Which of the crystals that contain cobalt has the wanted Debye temperature

This page tracks a search among 13 crystals that contain cobalt. The goal is a Debye temperature of 358 K, give or take 7 K. Candidates are calculated one by one with MACE-MPA-0 in MACE. Earlier calculations give the mean nearest-neighbour distance of each candidate. The table below lists them.

```
candidate            mean nearest-neighbour distance (Å)
Al4CoNi2Pt (P4/mmm)                                2.515
CoNiRu (Pmm2)                                      2.471
Fe5Co2NiPt2 (P2/m)                                 2.540
MnFeCo3Ni3 (P4mm)                                  2.500
Co2NiCu (I4/mmm)                                   2.483
Ta2NbCo9 (R3m)                                     2.503
Co2NiRh (P3m1)                                     2.489
Co3NiSi2 (Pm)                                      2.308
CoPtIr2Si4 (Pm)                                    2.377
Co2Ni3Cu (Cm)                                      2.455
Co9Cu (Amm2)                                       2.478
FeCoPd2 (Cm)                                       2.551
Al3CoCu (P3m1)                                     2.423
```

The choice is guided by earlier results for crystals that contain cobalt. They show that a larger mean nearest-neighbour distance mostly comes with a lower Debye temperature. Candidate 1 is MnFeCo3Ni3. It gives 464 K. Since the value is too high, we look for a larger mean nearest-neighbour distance. FeCoPd2 has 2.551 Å. It gives 335 K. A linear estimate from the last two points suggests a mean nearest-neighbour distance near 2.542 Å. The closest remaining crystal is Fe5Co2NiPt2, at 2.540 Å. The result is 358 K. The result is close enough to the target. So this crystal is the one we wanted.